# The Young's modulus across crystals that contain zirconium: finding a match to a target

Using MACE-MPA-0 in MACE 0.3.16, we calculate the Young's modulus of 10 crystals that contain zirconium one at a time until one comes to 229 GPa, within 10 GPa.

The volume per atom of each candidate is known from earlier calculations and is listed below.

| candidate | structure | volume per atom (Å³) |
|---|---|---|
| KLaZrTiO6 | P2/m | 13.30 |
| BaZrSeO2 | P4/mmm | 20.29 |
| ZrTiSiSnO8 | P-1 | 11.05 |
| Zr2AlRu3 | P-3m1 | 16.22 |
| Zr2Hf4C3N3 | Cm | 12.22 |
| Sr2ZrOsO6 | P4/mmm | 13.76 |
| MgZrHfO5 | Amm2 | 13.82 |
| ZrHf4C4N | R3m | 12.48 |
| ZrTiGe4O12 | C2 | 14.09 |
| ZrHfTiSe6 | P3m1 | 21.37 |

For crystals that contain zirconium, previous results suggest that the Young's modulus is mostly lower where the volume per atom is larger. The choice is guided by this.

The search begins with MgZrHfO5, which gives 150 GPa.

The result lies below the target. We therefore move to Zr2Hf4C3N3, with a smaller volume per atom of 12.22 Å³, and obtain 438 GPa.

A straight line through the last two results puts the target at a volume per atom of about 13.38 Å³. Of the candidates left, KLaZrTiO6 comes nearest (13.30 Å³), and it gives 222 GPa.

That matches 229 GPa within the tolerance, so this crystal is the one sought, found after three runs.